Cu2ZnSnSe4 (I-42m): finding the pressure that gives the wanted volume per atom

At what pressure does the volume per atom of Cu2ZnSnSe4 (I-42m) reach 22.4 Å³, within 0.1 Å³? We answer this with MACE-MPA-0 calculations in MACE. Only a fixed set of settings can be run: 0, 2, 4, 6 and 8 GPa.

We start at 0 GPa. The result is 23.9 Å³.

With the value too high, we look to what we know: pressure lowers the volume per atom. This points to 4 GPa, which gives 22.5 Å³. The search ends here, after two runs, since this result meets the target within the tolerance.